Among 14 crystals of 5 elements, one with a band gap of 0.87 eV, within 0.20 eV, is sought. Calculations with r2SCAN in GPAW are run one candidate at a time. The table below shows the formation energy for each candidate. The values come from earlier calculations.

| candidate | formation energy (eV/atom) |
|---|---|
| GaCuHg2Se3S (Cm) | -0.428 |
| BaCaZrHfO6 (I-4) | -3.567 |
| BaSrHfSnO6 (R-3m) | -3.045 |
| AlGaIn2Sb2As2 (Pmm2) | -0.321 |
| In2CuAgTe2Se2 (C2) | -0.443 |
| Mg2ZnCdS2O2 (Pm) | -1.636 |
| Mg5Cd6HgTe6S6 (P31m) | -0.850 |
| ZrHfTiGeO8 (P222) | -3.154 |
| BeCdSnPbAs4 (I-4) | -0.161 |
| ZnAlCdAgS4 (I-4) | -0.918 |
| BaAg2GeSeS3 (Cm) | -0.913 |
| CoCu4IrWMo (Amm2) | 0.241 |
| Al3GaIn2Sb5As (Cm) | -0.288 |
| ZrGeSn2Se4S4 (C2) | -0.628 |

Earlier results for crystals of 5 elements show a trend. Those with a higher formation energy mostly have a smaller band gap. We use this to guide the choice. First, ZrHfTiGeO8 is calculated. The result is 3.34 eV. This is too high, so the next candidate has a higher formation energy: ZnAlCdAgS4, with -0.918 eV/atom. It gives 2.07 eV. The result is above the target. The next choice is CoCu4IrWMo, with a higher formation energy of 0.241 eV/atom. It gives 0.00 eV. The last two results, on a straight line, put the target near -0.246 eV/atom in formation energy. The nearest remaining candidate, Al3GaIn2Sb5As (-0.288 eV/atom), gives 0.66 eV. A straight line through the last two results puts the target at a formation energy of about -0.456 eV/atom. Of the candidates left, In2CuAgTe2Se2 comes nearest, with -0.443 eV/atom. It gives 0.23 eV. This goes against the rule of thumb. In2CuAgTe2Se2 moved the result away from the target, so other factors besides the formation energy matter. The search continues. Since the value is too low, we move to a lower formation energy. The candidate is BaAg2GeSeS3 (-0.913 eV/atom), which gives 0.85 eV. The value fits the target within the tolerance. The search ends after six runs.